Among 13 crystals of space group P-3m1, we look for one with an elastic constant C33 of 213 GPa, within 20 GPa. The elastic constant C33 is calculated with SevenNet-l3i5 in SevenNet 0.13.0 for one candidate after another. Earlier calculations have already provided the volume per atom for all candidates. They are collected in the following table.

| candidate | volume per atom (Å³) |
|---|---|
| In2AuSb3 | 27.98 |
| LuGa2BiO6 | 12.98 |
| TaMo2C2N | 10.79 |
| Cs4NbPtF12 | 21.86 |
| AlGaCu2O4 | 10.77 |
| ZrVN2 | 10.82 |
| ZrCrSb2 | 22.71 |
| Hf3V3Al6C10 | 10.97 |
| Cr3NiAs4 | 15.82 |
| TaMo2N3 | 10.69 |
| HfCrN2 | 10.59 |
| Co3Ni2Pd | 11.71 |
| ZrHfIn2Si2 | 20.22 |

To choose the next candidate, we use a trend seen in earlier results for crystals of space group P-3m1: where the volume per atom is larger, the elastic constant C33 is mostly lower.

Starting with Cs4NbPtF12, we obtain 9 GPa.

The result is below the target. We therefore try LuGa2BiO6, with a smaller volume per atom of 12.98 Å³, and obtain 222 GPa.

This crystal meets the requirement, which completes the search.